## Crystals of space group P4_2/mnm with a chosen maximum zone-centre phonon frequency without LO shift

This entry searches 16 crystals of space group P4_2/mnm for one with a maximum zone-centre phonon frequency without LO shift of 387.3 cm⁻¹, within 30.0 cm⁻¹. Each candidate is calculated in turn with PBEsol in VASP.

The volume per atom of each candidate comes from earlier calculations and is collected in the following table.

| candidate | volume per atom (Å³) |
|---|---|
| Ge | 25.9 |
| BeO | 7.2 |
| AlN | 10.9 |
| TiS2 | 18.9 |
| MgTa2O6 | 11.4 |
| MgP2O6 | 8.1 |
| NiF2 | 10.9 |
| AlSb | 30.9 |
| HfO2 | 12.3 |
| ZrO2 | 12.7 |
| CdSe | 29.7 |
| MgSe | 27.3 |
| MgAs2O6 | 9.5 |
| MgTe | 34.9 |
| SiO2 | 7.9 |
| GaN | 11.9 |

Earlier results for crystals of space group P4_2/mnm show that those with a larger volume per atom mostly have a lower maximum zone-centre phonon frequency without LO shift, which helps guide the choice.

1. The first candidate is MgSe, and its maximum zone-centre phonon frequency without LO shift comes out as 310.1 cm⁻¹.
2. The value falls short, so the search turns to Ge, whose volume per atom is smaller at 25.9 Å³. Its result is 288.0 cm⁻¹.
3. With Ge, the result went the wrong way. The volume per atom alone does not decide the outcome, and the search carries on. To bring the value up, a crystal with a smaller volume per atom is needed. TiS2, with a volume per atom of 18.9 Å³, gives 402.0 cm⁻¹.

So this is the crystal in question, and the search stops after three runs.